Calculations with r2SCAN in VASP are made for one candidate at a time, to find which of 12 crystals of space group Fm-3m that contain fluorine has a density of 3.84 g/cm³ within 0.06 g/cm³.

For every candidate, the mean atomic mass is already available, as listed below.

| candidate | mean atomic mass (u) |
|---|---|
| K2PbIF6 | 53 |
| Rb2KInF6 | 44 |
| K2PbClF6 | 43 |
| SnF3 | 44 |
| K2PbBrF6 | 48 |
| Cs2PbClF6 | 62 |
| NaPF6 | 21 |
| Cs2SiF6 | 45 |
| In2SnF6 | 51 |
| LuYF6 | 47 |
| Na2CoF6 | 24 |
| BiF3 | 66 |

Among crystals of space group Fm-3m that contain fluorine, a higher density is mostly seen where the mean atomic mass is higher, according to earlier results. This guides the selection.

A density of 2.43 g/cm³ is obtained for the first candidate, NaPF6.

Too low a value is obtained, so the search moves to a higher mean atomic mass. For Na2CoF6, with 24 u, the result is 3.29 g/cm³.

As the value is too low, K2PbClF6 is calculated next, its mean atomic mass being higher at 43 u. The result is 3.39 g/cm³.

The value lies below the target. The next candidate, LuYF6, has a higher mean atomic mass (47 u) and yields 3.91 g/cm³.

A mean atomic mass of about 46 u is estimated for the target by a straight line through the last two points. Cs2SiF6, with 45 u, comes nearest and yields 3.89 g/cm³.

With 3.89 g/cm³, Cs2SiF6 lies within the tolerance, and the search is completed after five runs.